**Picking out one of the crystals that contain germanium with a given minimum direct gap**

Among 8 crystals that contain germanium, which one has a minimum direct gap of 0.438 eV, within 0.070 eV? We calculate the minimum direct gap one candidate at a time with rev-vdW-DF2 in VASP. To start with, this is the formation energy of each candidate from earlier calculations:

| candidate | formation energy (eV/atom) |
|---|---|
| GeS (Cmcm) | -0.358 |
| InGe2SbSe5 (P3m1) | -0.325 |
| SrGeCl4 (P4/nmm) | -1.729 |
| GePbPBr (Pmn2_1) | -0.434 |
| MgGeSn2O6 (R3) | -1.852 |
| Mg3GeO4 (C2/m) | -2.205 |
| Ge2Sb4Te5Se3 (Cm) | -0.158 |
| GeSb2Te3Se (Pm) | -0.142 |

Earlier results for crystals that contain germanium show that a higher formation energy mostly goes with a smaller minimum direct gap, and we use that to pick the next candidate.

Our first pick is Mg3GeO4. It comes out at 1.721 eV. We're above the target, so we pick GePbPBr, whose formation energy of -0.434 eV/atom is higher. That gives 1.027 eV. The result is too high, so a crystal with a higher formation energy comes next: GeSb2Te3Se, with a formation energy of -0.142 eV/atom. It gives 0.314 eV. A straight line through the last two results puts the target at a formation energy of about -0.193 eV/atom. Among the candidates left, Ge2Sb4Te5Se3 comes nearest with -0.158 eV/atom, and it gives 0.400 eV. So this is the crystal we were looking for.